The effective hole mass of Na3Sb (P6_3/mmc) depends on the share of Na replaced by Li. Which share of Na replaced by Li gives 0.426 mₑ, within 0.006 mₑ? PBEsol calculations in VASP 6.6.1 are used to find out. Runs are available only at 0, 33.3, 66.7, 83.3 and 100 %.

At 66.7 %, the first run gives 0.381 mₑ. The result is too low. One point does not give a direction. So the next run is at 83.3 %, giving 0.424 mₑ. This is within the tolerance. The search ends.